### Determination of the share of Ga replaced by Si at which Ga2Cu (P4/mmm) attains a prescribed distance to the site's neighbours

The share of Ga replaced by Si at which the distance to the site's neighbours of Ga2Cu (P4/mmm) reaches 2.6339 Å, within 0.0003 Å, is determined from calculations with r2SCAN in VASP. The set of settings for which runs are possible is limited to 0, 6.25, 12.5 and 25 %.

The search is started at 25 %, which yields 2.6300 Å. With the first run placed at the extreme setting and its value too low, all remaining candidates lay on one side. Of these, 12.5 % was calculated next and yielded 2.6332 Å.

Although the last step was in the correct direction, it was too small. A run at 6.25 %, further along, yields 2.6340 Å. The target value, 2.6339 Å, is thus reached within the tolerance, and the search was stopped. By interpolating between the calculated points, a setting of about 7.03 % is estimated for a value of exactly 2.6339 Å.

All runs described above are listed in the following table in the order in which they were performed.

\begin{tabular}{lr}
\hline
share replaced (\%) & mean distance to neighbours (Å) \\
\hline
25 & 2.6300 \\
12.5 & 2.6332 \\
6.25 & 2.6340 \\
\hline
\end{tabular}